This entry searches 13 crystals that contain sulfur for a minimum direct gap of 1.70 eV, allowing a deviation of 0.08 eV. Each candidate is calculated separately with r2SCAN in VASP 6.6.1. The crystal structures had previously been relaxed with PBEsol, and these calculations were made on the relaxed structures.

As a guide, the table below gives the mean atomic mass, which is known for every candidate:

| candidate | structure | mean atomic mass (u) |
|---|---|---|
| K6ZnS4 | P6_3mc | 38.9 |
| MgCd3Se2S2 | Amm2 | 72.9 |
| GeS2 | I-42d | 45.6 |
| Cd3HgS4 | Cm | 83.3 |
| Cd3PbS4 | R3m | 84.1 |
| Al2CdS4 | spinel | 42.1 |
| K2HfSb2S6 | P-3 | 63.0 |
| Zn5Cd3S8 | P3m1 | 57.5 |
| GeSnPb2S6 | Amm2 | 79.8 |
| MgZn3Se2S2 | Amm2 | 55.3 |
| MgHg3Se2S2 | Amm2 | 106.0 |
| Al3GaS6 | R3 | 34.3 |
| Zn2SeS | R3m | 60.4 |

For crystals that contain sulfur, previous results indicate that the minimum direct gap is mostly smaller where the mean atomic mass is higher. The choice of the next candidate is based on this trend.

MgZn3Se2S2 is calculated first and gives 2.35 eV.

Being too high, this result points to a crystal with a higher mean atomic mass. The choice falls on MgCd3Se2S2 (72.9 u), which yields 1.69 eV.

Since this result is within the tolerance, the crystal in question is the one looked for.